# Finding the pressure that gives CaTi2PbO6 (P4/mmm) a chosen lattice parameter c

Calculations with r2SCAN+rVV10 in the unnamed code are used to find the pressure at which the lattice parameter c of CaTi2PbO6 (P4/mmm) comes to 7.7549 Å, within 0.0030 Å. Calculations can be run only at the settings 0, 1.5, 3 and 4.5 GPa, so the answer has to be taken from among these values.

The search starts at 0 GPa, with a result of 7.7746 Å. It is known that pressure usually shortens the lattice parameters. As the value obtained so far is too high, the search moves to 3 GPa, and the result there is 7.7357 Å. A straight line through the last two runs reaches the target at about 1.5 GPa. The nearest available setting is 1.5 GPa, which gives 7.7548 Å. This is close enough to the target to fall within the tolerance, and the search finishes with three runs.